### Searching crystals of space group P-4m2 for a chosen density

Among 12 crystals of space group P-4m2, we look for one with a density of 2.9 g/cm³, within 0.2 g/cm³. The density is calculated with PBE using VASP 6.6.1, for one candidate after another.

The table below gives the known mean atomic mass of each candidate.

```
candidate  mean atomic mass (u)
Mg2O                      21.54
Be3CdS4                   33.46
CdPb3Te2                 164.87
LuY2N3                    65.80
ZrH5                      16.04
ZnCd3Te4                 114.13
B3N                       11.61
GaBi2O3                   89.28
TlPO2                     66.84
Al3WB2                    47.73
Ga4AsP3                   55.84
Al5GaP6                   32.54
```

Among crystals of space group P-4m2, earlier results show a general pattern: where the mean atomic mass is higher, the density is mostly higher as well. This helps guide the search.

Our first choice is LuY2N3, and its density turns out to be 6.5 g/cm³. Too high. B3N, with a lower mean atomic mass of 11.61 u, comes next. It yields 2.9 g/cm³. Since the result lies within the tolerance of the target, this is the crystal we were searching for.